Here is our question. At which pressure does the density of PtSi (Pnma) reach 12.74 g/cm³, within 0.05 g/cm³? We answer it with MACE-MPA-0 calculations in MACE. Only the following settings can be chosen for a run: 0, 5, 10 and 20 GPa.

At 0 GPa, the first calculation yields 12.21 g/cm³. The current value is too low. Here the physics helps, since pressure raises the density. The next setting is therefore 10 GPa. It gives 12.76 g/cm³. This value lies within the tolerance. The search ends after two runs. The runs also allow an interpolation. It puts the setting for exactly 12.74 g/cm³ at about 9.64 GPa.